# A target band gap among crystals of space group C2/m

This part records a search among 10 crystals of space group C2/m for a band gap of 4.9 eV, within 0.2 eV. Each candidate was calculated on its own with mBJ in VASP 6.6.1. The geometries were relaxed with PBEsol in a separate step before I ran these calculations.

Each candidate is listed below with its mean atomic mass, known in advance.

<table>
<tr><th>candidate</th><th>mean atomic mass (u)</th></tr>
<tr><td>CsK2La3S6</td><td>68.35</td></tr>
<tr><td>LiAu7O4</td><td>120.81</td></tr>
<tr><td>Al5GaN6</td><td>24.06</td></tr>
<tr><td>Ge3SnO8</td><td>38.72</td></tr>
<tr><td>CuCrO2</td><td>36.88</td></tr>
<tr><td>In2Si2O7</td><td>36.16</td></tr>
<tr><td>LiCu7O4</td><td>42.98</td></tr>
<tr><td>Na2MgGeO4</td><td>25.86</td></tr>
<tr><td>LiAg7O4</td><td>68.84</td></tr>
<tr><td>YSc2N3</td><td>36.81</td></tr>
</table>

For crystals of space group C2/m, the earlier data suggest a pattern: the mean atomic mass and the band gap mostly move in opposite directions. So when I needed a smaller band gap, I looked at candidates with a higher mean atomic mass.

1. The search began with Ge3SnO8, which gave a band gap of 3.1 eV.
2. The value lies below the target, so I went on to Al5GaN6, whose mean atomic mass is lower (24.06 u). It gave 4.9 eV.

Since this result is within the tolerance, I stopped here. This is the crystal the search was for.